At what biaxial strain in the (0001) plane does the minimum optical phonon frequency of BiFeO3 (R3c) reach 92.14 cm⁻¹, within 0.50 cm⁻¹? Calculations with PBEsol0 in the unnamed plane-wave code are used to answer this. The settings open to calculation are restricted to -3, -2, -1 and 0 %.

Starting at 0 %, one obtains 82.25 cm⁻¹.

The search began at the end of the range. That first value was too low. So the remaining settings all lie on one side. Next comes -2 %, which gives 89.06 cm⁻¹.

From the last two runs, a linear estimate puts the target at about -2.9 %. At -3 %, the nearest setting to this, the result is 92.06 cm⁻¹.

The result meets the target within the tolerance, and the search stops here, after three runs.

The complete sequence of runs is tabulated below.

| strain (%) | min. optical phonon at Γ (cm⁻¹) |
|---|---|
| 0 | 82.25 |
| -2 | 89.06 |
| -3 | 92.06 |